Matching a target elastic constant C13 within crystals that contain calcium

Goal: among 11 crystals that contain calcium, find one whose elastic constant C13 is 61 GPa, allowing 3 GPa either way. We run MACE-MPA-0 in MACE for one candidate at a time. From previous calculations, we already know the formation energy of every candidate. They are listed below.

| candidate | structure | formation energy (eV/atom) |
|---|---|---|
| CaAl2PbO6 | P4/mmm | −2.36 |
| Ca3ZnO4 | P-6m2 | −2.59 |
| Ca2ZrTaO6 | P4/mmm | −3.07 |
| CaLi4Se2I2 | P4/mmm | −1.35 |
| CaZn5O6 | P3m1 | −1.75 |
| CaGe2 | R-3m | −0.47 |
| Ca4BiAsO | I4mm | −1.66 |
| Ca8ZnCdO10 | R-3m | −2.73 |
| Ca3BAsO3 | P6_3/mmc | −2.46 |
| Ca3ZrAs2C | P-6m2 | −0.50 |
| CaIn2Si2O8 | P-3c1 | −2.52 |

For crystals that contain calcium, earlier results suggest that the formation energy and the elastic constant C13 tend to move in opposite directions: a higher formation energy mostly means a lower elastic constant C13. That guides which candidate to try. First up is Ca4BiAsO, with an elastic constant C13 of 21 GPa. Since that falls short, we go for a lower formation energy. Ca2ZrTaO6, with a formation energy of −3.07 eV/atom, gives 86 GPa. Drawing a straight line through the last two points, the target should be near a formation energy of −2.53 eV/atom. We take CaIn2Si2O8 (−2.52 eV/atom), the nearest one left, and get 60 GPa. So this crystal matches within the tolerance, and the search stops here.